The question addressed here was at which biaxial strain in its plane the electron affinity of BN (single layer) would equal 1.118 eV to within 0.020 eV. It was answered with PBEsol calculations in ABINIT 10.8.3. The grid of settings comprised -1, 0, +1 and +2 % only.

At 0 %, the initial calculation yielded 1.245 eV. Since the value was above the target and one run gave no indication of direction, a second calculation was performed at -1 %, yielding 1.127 eV. This lay close enough to the target of 1.118 eV, and the search stopped after two runs.